At which biaxial strain in the (0001) plane does the band gap of Ga3InO6 (R3) come to 2.48 eV, within 0.03 eV? We answered this with WC calculations in SIESTA 5.4.2. The crystal structures had been relaxed beforehand with LDA. Only -1.5, 0, +1.5 and +3 % are available as settings for the runs.

We started at 0 %. This gives 2.31 eV.
The value is too low, and one run does not show which way to go. A run at +3 % gives 1.81 eV.
A straight line through the last two runs points to about -1.0 %. The run at -1.5 %, the nearest setting, gives 2.49 eV.
At -1.5 %, the value of 2.49 eV meets the target of 2.48 eV.

We list the runs in the table below. They appear in the order in which they were made.

| strain (%) | band gap (eV) |
|---|---|
| 0 | 2.31 |
| 3 | 1.81 |
| -1.5 | 2.49 |